Which of the crystals that contain magnesium has the wanted mean nearest-neighbour distance

One candidate at a time, MACE-MPA-0 runs in MACE look for a crystal among 10 crystals that contain magnesium with a mean nearest-neighbour distance of 3.01 Å, within 0.03 Å.

Below, the mean atomic mass of each candidate, known in advance.

| candidate | mean atomic mass (u) |
|---|---|
| Mg2C (antifluorite) | 20 |
| Mg2NiTe3 (P6_322) | 82 |
| MgZn2CdO4 (Amm2) | 41 |
| Mg2Zn2CdS5 (R3m) | 45 |
| MgHg2Te3 (I-4m2) | 135 |
| MgZrBi2 (R-3m) | 133 |
| MgSnO2 (Ama2) | 44 |
| MgHf2O5 (Cmcm) | 58 |
| K2MgZrO4 (F-43m) | 32 |
| Mg2HgO3 (P-3m1) | 50 |

The choice is guided by earlier results for crystals that contain magnesium: a higher mean atomic mass has mostly come with a larger mean nearest-neighbour distance.

First up is Mg2C, at 2.36 Å. To go up, the next choice is Mg2NiTe3, whose mean atomic mass of 82 u is higher. It gives 2.89 Å. Since the result falls short of the target, the next candidate is chosen with a higher mean atomic mass. This is MgZrBi2, with a mean atomic mass of 133 u, and its calculation yields 3.02 Å. This crystal is the one the search was looking for.